This search concerns 10 crystals that contain lead, of which one with a formation energy within 0.0900 eV/atom of -0.5231 eV/atom is to be found. Each candidate is evaluated separately in VASP with PBEsol.

For each candidate, the volume per atom has been obtained in earlier calculations. These values are listed here.

| candidate | structure | volume per atom (Å³) |
|---|---|---|
| CdPb4S5 | P-6m2 | 29.9 |
| BeSn2Pb2Te5 | P4mm | 29.1 |
| Zr2Ge2PbC | I-4m2 | 21.9 |
| Ti2SnPb3O9 | P4/mmm | 12.6 |
| Nb6SnPb | Pm-3 | 18.4 |
| Sr2ZrPbO6 | Amm2 | 14.7 |
| ScNbPb2O6 | Fm-3m | 13.3 |
| ScPb3Se4 | Pm-3m | 26.6 |
| MgPbS2 | R-3m | 21.5 |
| Mo6PbS8 | R-3 | 18.2 |

Among crystals that contain lead, a larger volume per atom has mostly been found together with a higher formation energy in earlier results, and the search is guided accordingly.

A first calculation for ScNbPb2O6 gave a formation energy of -2.3778 eV/atom. As the last result is too low, ScPb3Se4, with a larger volume per atom (26.6 Å³), was calculated next and gave -0.6759 eV/atom. A linear estimate from the last two points places the target near a volume per atom of 27.8 Å³. The closest remaining candidate is BeSn2Pb2Te5, at 29.1 Å³, which yielded -0.0067 eV/atom. After three runs, the search was concluded. According to the guiding rule and the values computed so far, a suitable crystal would be expected to have a volume per atom in the range from 26.6 Å³ to 29.1 Å³. None of the remaining candidates lies in this range. Of the crystals examined, ScPb3Se4 came closest, with -0.6759 eV/atom.